### Matching a wanted formation energy within a set of crystals that contain strontium

Among 14 crystals that contain strontium, we look for one with a formation energy of -1.621 eV/atom, to within 0.090 eV/atom. Each candidate is calculated in turn with rVV10, using the unnamed code.

The table below gives the volume per atom of the candidates, as found in earlier calculations.

```
candidate,structure,volume per atom (Å³)
Sr2TiSnO6,P4/mmm,13.12
SrCaZrSnO6,F-43m,14.05
SrSnBr4,P4/nmm,31.80
Sr2TaBiO6,Pmm2,17.11
SrSnO2,P4mm,17.75
SrPbO2,Pmc2_1,18.09
BaSrZrSnO6,F-43m,14.60
Sr2TiRuO6,P4/mmm,12.38
SrPb3O4,Pm,18.69
SrSnO2,Cmc2_1,17.55
Sr2NbBiO6,Pmm2,17.14
SrSiP2,P3m1,27.22
Sr2GeSnF8,P4mm,15.41
Sr2Bi2Te5,P-3m1,38.20
```

Earlier results for crystals that contain strontium show that those with a larger volume per atom mostly have a higher formation energy, and this guides the choice. For SrCaZrSnO6, the first candidate, the formation energy is -2.872 eV/atom. We are below the target, so we move to a larger volume per atom and take SrSiP2 (27.22 Å³). The result is -0.204 eV/atom. Treating the last two results as lying on a straight line, we expect the target near a volume per atom of 20.23 Å³. We take SrPb3O4, whose volume per atom of 18.69 Å³ is closest, and get -1.656 eV/atom. That matches the target of -1.621 eV/atom, so this crystal is the one sought.